Which biaxial strain in the (100) plane gives WMoN2 (Pmc2_1) the density we want?

For WMoN2 (Pmc2_1), which biaxial strain in the (100) plane gives a density of 13.16 g/cm³, within 0.05 g/cm³? I find out by running PBEsol calculations in the unnamed plane-wave code. Runs are available at -3, -1.5, 0, +1.5 and +3 % and at no other setting.

Starting at 0 %, I obtain 12.91 g/cm³. With the value too low, I look at what we know: stretching a crystal usually lowers its density. This points me to -1.5 %, and that run gives 13.16 g/cm³. Close enough: the search finishes here, after two runs in total.